At which pressure does NbAl3 (I4/mmm) have a lattice parameter a of 3.805 Å? Tolerance 0.008 Å. Runs use PBEsol in the unnamed plane-wave code. We can compute at 0, 5, 10 and 15 GPa and at no other settings.

First run at 5 GPa: 3.781 Å.

Value too low at this point. Pressure usually shortens the lattice parameters, so we try 0 GPa next. The run gives 3.823 Å. No setting meets the target. The target of 3.805 Å lies between the results for 0 GPa and 5 GPa. Neither result is within the tolerance. The closest is 0 GPa, with 3.823 Å. A straight line between the two results reaches 3.805 Å at about 2.1 GPa.